Among 10 crystals of space group Cm, the aim is an effective electron mass of 0.14 mₑ (tolerance 0.03 mₑ). Candidates are calculated one by one using r2SCAN in GPAW 26.7.0. Prior relaxation of the structures used PBEsol. The candidates and their band gap, as obtained in earlier calculations, are:

```
candidate	band gap (eV)
AlIn3As2P2	1.107
AlGa4InN6	2.072
In4AsP3	0.801
LuGa3O6	2.877
NaPTeH2O3	3.393
NaLuC4	2.525
Li2HgSiTeSe3	1.355
RbPTeH2O3	3.358
CsPTeH2O3	3.146
KPTeH2O3	3.491
```

The choice of the next candidate follows a trend seen in earlier results for crystals of space group Cm: a larger band gap mostly accompanies a larger effective electron mass.

1. We start with In4AsP3, which gives 0.06 mₑ.
2. Too low: the next candidate needs a larger band gap. AlIn3As2P2, at 1.107 eV, yields 0.08 mₑ.
3. A straight line through the last two results puts the target at a band gap of about 2.025 eV. Of the remaining candidates, AlGa4InN6 comes nearest (2.072 eV) and gives 0.19 mₑ.
4. The last two results, joined by a straight line, point to a band gap of roughly 1.633 eV. Li2HgSiTeSe3, with 1.355 eV, is nearest among those left and returns 0.18 mₑ.

Outcome of the search: no match. The guiding rule and the data so far call for a band gap between 1.107 eV and 1.355 eV. No untried candidate lies in this window. Across four runs, the closest value, 0.18 mₑ, was obtained for Li2HgSiTeSe3.